Finding the share of Ba replaced by Sr that gives Ba (bcc) a chosen Grüneisen parameter

Calculations with PBEsol, run in Quantum ESPRESSO, can tell us at which share of Ba replaced by Sr the Grüneisen parameter of Ba (bcc) comes to 0.811, within a tolerance of 0.020. The calculations can only be carried out at a fixed set of settings, namely 0, 25, 50, 75 and 100 %.

A first calculation at 0 % yields 0.706. The first run already used a setting at one end of the available range, and its result came out too low. That leaves only settings on one side to try, so the next run uses 50 %. It gives 0.919.

A straight line through the last two runs reaches the target at about 25 %. The nearest available setting is 25 %, which gives 0.805. The value now falls within the accepted range around the target, so the search is complete after three runs.